Among 9 crystals that contain scandium, one with a maximum zone-centre phonon frequency without LO shift of 541.0 cm⁻¹, within 20.0 cm⁻¹, is sought. Candidates are calculated one at a time with PET-OMat-S in UPET. Earlier calculations give the mean nearest-neighbour distance of each candidate, as listed below.

| candidate | mean nearest-neighbour distance (Å) |
|---|---|
| ScVSi2 (Pmn2_1) | 2.50 |
| Sc2NbVGa4Sb4 (C222) | 2.80 |
| ScAlIn2N4 (I-4m2) | 2.16 |
| Y2Sc2AlN5 (I4mm) | 2.16 |
| Sc2AlN3 (Imm2) | 1.99 |
| YScIr4 (F-43m) | 2.80 |
| Sr2ScVO6 (P4/mmm) | 2.10 |
| LuSc4N5 (I4/m) | 2.25 |
| Sc2Sn2Se5 (Cm) | 2.73 |

Within crystals that contain scandium, mean nearest-neighbour distance and maximum zone-centre phonon frequency without LO shift mostly move in opposite directions in earlier results, with a larger mean nearest-neighbour distance giving a lower maximum zone-centre phonon frequency without LO shift. This guides which candidate comes next. Sc2Sn2Se5 comes first. Its maximum zone-centre phonon frequency without LO shift is 230.5 cm⁻¹. The value falls short, so the next candidate has a smaller mean nearest-neighbour distance: LuSc4N5 (2.25 Å), giving 553.7 cm⁻¹. This crystal is the one that was looked for, so the search ends here.